This search looks for the biaxial strain in the (0001) plane that brings the minimum direct gap of RbYS2 (R-3m) to 3.88 eV. A deviation of up to 0.01 eV is accepted. All runs use HSE06@PBE in GPAW 26.7.0. Before these calculations, all structures had been relaxed with PBEsol. Runs were possible only at the settings -3, -2, -1 and 0 %.

At −1 %, the calculation yields 3.97 eV. The value exceeds the target. A second run at −3 % is needed to find the direction. It yields 3.79 eV.

The last two runs suggest, on a straight line, a setting of about −2.0 %. The closest available choice is −2 %, which gives 3.88 eV. The result falls within the tolerance. In total, the search took three runs.

All runs are collected in the following table. They appear in the order in which they were carried out.

\begin{tabular}{lr}
\hline
strain (\%) & minimum direct gap (eV) \\
\hline
-1 & 3.97 \\
-3 & 3.79 \\
-2 & 3.88 \\
\hline
\end{tabular}